The question is which of 13 crystals that contain phosphorus has an effective electron mass of 0.21 mₑ, within 0.03 mₑ. The effective electron mass is calculated for one candidate at a time, with LDA in CP2K 2026.2. The structures used here were not relaxed with the same method. Their relaxation had been done with PBEsol. The following table lists the band gap of the candidates. Each value is taken from earlier calculations.

| candidate | structure | band gap (eV) |
|---|---|---|
| AlPO4 | I-4 | 5.67 |
| Ga3InAsP3 | Cm | 0.76 |
| Al5In2SbAsP5 | Cm | 0.84 |
| Al3Sb2P | Imm2 | 0.83 |
| Al2Ga2AsP3 | Pm | 1.22 |
| Cs4P2S5 | Cm | 1.93 |
| NaLaZn3CdP4 | Pm | 0.39 |
| Al2AsPO8 | I-4 | 4.62 |
| B3PN2 | Cm | 1.17 |
| Ga5As2P3 | R3m | 0.87 |
| Zn4Cd2Hg2P4Br3Cl | Fmm2 | 1.18 |
| NaLaZn2Cd2P4 | Pm | 0.58 |
| GaPO4 | C222_1 | 4.36 |

Among crystals that contain phosphorus, a larger band gap mostly goes with a larger effective electron mass. Earlier results show this. We use it to choose the next candidate. We start with Al5In2SbAsP5. The calculation gives 0.34 mₑ. The value is too high. We therefore choose a crystal with a smaller band gap. That crystal is NaLaZn2Cd2P4, with 0.58 eV. It gives 0.22 mₑ. This is within the tolerance of the target. This crystal is the one we were looking for.